The mean nearest-neighbour distance of Ga2SbAs (P3m1) was to be brought to 2.5482 Å, within 0.0020 Å, by choice of the biaxial strain in the (0001) plane. The runs used PBE in Quantum ESPRESSO. The set of settings was fixed in advance at 0, +1, +2 and +3 %, so runs could be made at these values only.

The search began at +1 %, which gave 2.5586 Å. The next setting, 0 %, was chosen on the side indicated by the fact that stretching a crystal usually moves its atoms apart, as the value so far was too high. It gave 2.5480 Å. This was within the tolerance, and the search ended after two runs. Interpolated between the runs, exactly 2.5482 Å would have been reached at about +0.02 %.